Screening crystals that contain hafnium for a target mean nearest-neighbour distance

Out of 13 crystals that contain hafnium, I wanted one whose mean nearest-neighbour distance came to 2.0346 Å within 0.0200 Å. I ran SevenNet-0+D3(BJ) calculations in SevenNet 0.13.0, one candidate after another.

The mean atomic mass of each candidate was already known and is listed below.

| candidate | structure | mean atomic mass (u) |
|---|---|---|
| HfTiN2Cl2 | Pmm2 | 54.21 |
| ZrHfO4 | P2_1/c | 55.62 |
| HfSi6C7 | R3m | 30.79 |
| Sr2HfTiO6 | P4/mmm | 49.76 |
| HfTiO4 | I-4m2 | 48.39 |
| ZrHf2SiO8 | Pm | 50.36 |
| Zr3HfSe8 | P-42m | 90.33 |
| Hf4SN4O | Cm | 81.80 |
| Zr3HfO8 | P-42m | 48.35 |
| Ba3HfTi2O9 | Cmm2 | 55.35 |
| ZrHfS4 | I-4m2 | 66.33 |
| HfTi3O8 | P2/c | 37.51 |
| Y4HfTi3O14 | R-3m | 40.99 |

In earlier results for crystals that contain hafnium, the mean nearest-neighbour distance was mostly larger when the mean atomic mass was higher, which I used to pick the next candidate. I started with Sr2HfTiO6, which gave 2.1506 Å. That was too high, so I took a crystal with a lower mean atomic mass next: Y4HfTi3O14, with a mean atomic mass of 40.99 u. It gave 2.0369 Å. The result was within the tolerance, so the search among the crystals ended here after two runs.